**Finding the biaxial strain in the (0001) plane at which KLiTa2O6 (R3) reached a chosen mean nearest-neighbour distance**

I wanted to know at which biaxial strain in the (0001) plane the mean nearest-neighbour distance of KLiTa2O6 (R3) would come to 2.0126 Å, within 0.0005 Å. This was worked out with r2SCAN calculations in the unnamed code. The only settings at which runs could be carried out were -1.5, -0.75, 0, +0.75 and +1.5 %.

At +0.75 %, the first calculation gave 2.0113 Å. At this point the value was too low. From physics, stretching a crystal usually moves its atoms apart. Following this, +1.5 % was run next and gave 2.0127 Å. This was within the tolerance of the target, so the search ended. From an interpolation between the runs, exactly 2.0126 Å would be reached at about +1.446 %.